**Matching the transverse strain of WSi2 (I4/mmm) to a target by changing the strain along [110] under uniaxial stress**

We search for the strain along [110] under uniaxial stress that brings the transverse strain of WSi2 (I4/mmm) to 0.12 % ± 0.03 %. All runs use PBEsol in GPAW. The choice of setting is limited to -2, -1, +1 and +2 %.

First run: -2 %, giving 0.29 %. The last result is too high, and a crystal that is stretched in one direction usually shrinks across it. The next setting is +1 %. It yields -0.13 %.

Drawing a straight line through the last two results gives about -0.8 %. At -1 %, the nearest setting, the result is 0.14 %. This is within the tolerance, so the search ends.